AlB3N4 (Pmm2): the pressure that gives a volume per atom of 9.704 Å³ within 0.050 Å³ is sought. Each run uses LDA in CP2K. We can compute at 0, 1, 2, 3 and 4 GPa, and at no setting in between.

At 0 GPa the result is 10.046 Å³.

Current result: too high. Because pressure lowers the volume per atom, 1 GPa is the setting to try next. The run gives 9.725 Å³. This is within tolerance of the target, so the search ends.